Question: which of these 10 sulfur-doped crystals that contain tellurium reaches a maximum gap near the Fermi level of 0.320 eV, within 0.010 eV? We answer it with rVV10 in the unnamed plane-wave code, one candidate per run. The table below shows the distance to the site's neighbours for each candidate. These values come from earlier calculations.

```
candidate,crystal structure,defect,mean distance to neighbours (Å)
Bi2Te3,R-3m,"S-doped, cell of 35 atoms",2.8161
GeBi4Te7,P-3m1,"S-doped, cell of 36 atoms",2.8191
WMo2Te4Se2,P3m1,"S-doped, cell of 63 atoms",2.4312
WMo3Te4Se4,P3m1,"S-doped, cell of 36 atoms",2.4402
WMoTe2Se2,P3m1,"S-doped, cell of 36 atoms",2.4558
SbAs3Te6,P2_1/m,"S-doped, cell of 40 atoms",2.7003
GeBi2Te4,R-3m,"S-doped, cell of 28 atoms",2.8145
WMoTe4,P-6m2,"S-doped, cell of 24 atoms",2.4539
ScGe2SbTe5,P3m1,"S-doped, cell of 36 atoms",2.7075
Bi3SbTe5Se,R3m,"S-doped, cell of 40 atoms",2.8370
```

We use a trend from earlier results. In sulfur-doped crystals that contain tellurium, a larger distance to the site's neighbours usually comes with a smaller maximum gap near the Fermi level.

We start with S-doped WMoTe4. Its maximum gap near the Fermi level comes out as 0.660 eV. Too high. We move to a larger distance to the site's neighbours and choose S-doped Bi3SbTe5Se, whose distance to the site's neighbours is 2.8370 Å. The result is 0.229 eV. We draw a straight line through the last two results. It points to a distance to the site's neighbours of about 2.7561 Å. The closest remaining crystal is S-doped ScGe2SbTe5 (2.7075 Å). Its result is 0.320 eV. The search ends here, after three runs. This is the crystal we looked for.